# Searching among crystals of the CsCl type that contain copper for a wanted bulk modulus

Which of 8 crystals of the CsCl type that contain copper has a bulk modulus of 81.02 GPa, within 6.00 GPa? We calculate the bulk modulus one candidate at a time with PBEsol in VASP.

For each candidate, the volume per atom from earlier calculations is listed here.

```
candidate  volume per atom (Å³)
CuPd                     13.005
TaCu                     14.649
YCu                      20.064
LaCu                     23.129
ZnCu                     12.375
ScCu                     16.598
CuIr                     12.718
CuRh                     12.594
```

We choose candidates with one rule in mind: in earlier results for crystals of the CsCl type that contain copper, those with a larger volume per atom mostly had a lower bulk modulus.

First up is ZnCu, which gives 135.24 GPa. The last value is too high. A larger volume per atom points to ScCu, at 16.598 Å³, which gives 97.34 GPa. The value is above the target. A larger volume per atom is therefore sought, and YCu (20.064 Å³) is calculated next, giving 77.61 GPa. This crystal meets the target, and the search ends after three runs.